# Tuning the mean nearest-neighbour distance of AlCu2Ag (F-43m) by pressure

Task: find the pressure at which the mean nearest-neighbour distance of AlCu2Ag (F-43m) reaches 2.5948 Å, within 0.0020 Å. Calculations with WC in SIESTA 5.4.2 answer this. Runs are possible only at 0, 1.5, 3 and 6 GPa.

At 0 GPa, the result is 2.6040 Å. The current value is too high, and pressure usually brings the atoms closer together. The search therefore moves to 3 GPa. The result there is 2.5856 Å. From a straight line through the last two points, the target lies near 1.5 GPa. At 1.5 GPa, the nearest setting, the result is 2.5945 Å. That meets the target within the tolerance. The search stops here after three runs.